Which of 15 crystals that contain scandium has a band gap of 3.3 eV, within 0.2 eV? The band gap is calculated for one candidate at a time with PBE in CP2K 2026.2. Previous calculations supply the formation energy for all candidates. They are listed below.

```
candidate    structure  formation energy (eV/atom)
ScAuTeS            R3m                     -0.8144
YScAl2O6           R32                     -3.2310
Sc3AlO6             R3                     -3.3589
Sc2ZnO4         spinel                     -2.9213
ScAl2Ga3As6       P3m1                     -0.4745
Sc3Ga2N5          Immm                     -1.1363
Sc3C2I           P-3m1                     -0.7661
Sc4Al3Ru         Im-3m                     -0.5148
Sc8AlInN10         P-1                     -1.5878
ScTaN2O           Cmmm                     -2.0038
ScBN2              R3m                     -0.7026
ScNbFe4          P-6m2                     -0.1706
Li2ScTaCo4        R-3m                      0.0164
ScTa2GaO8         Imm2                     -2.8115
Sc2O3             Ia-3                     -3.5746
```

Among crystals that contain scandium, a higher formation energy has in earlier results mostly gone together with a smaller band gap. The search draws on this tendency.

We begin with ScTaN2O, which gives 1.5 eV. This is too low, so a crystal with a lower formation energy comes next. It is Sc3AlO6, with a formation energy of -3.3589 eV/atom, and it gives 4.3 eV. The last two results define a straight line. It reaches the target at a formation energy of roughly -2.8749 eV/atom, so Sc2ZnO4, at -2.9213 eV/atom, is next. Its value is 3.0 eV. A straight line through the last two results puts the target at a formation energy of about -3.0223 eV/atom. Among the remaining candidates, YScAl2O6 comes nearest with -3.2310 eV/atom, and it gives 4.0 eV. The search ends without a match. On the results so far and the rule that guided the search, the wanted crystal should have a formation energy between -3.2310 eV/atom and -2.9213 eV/atom. None of the untried candidates lies in that range. The closest result was that of Sc2ZnO4, at 3.0 eV.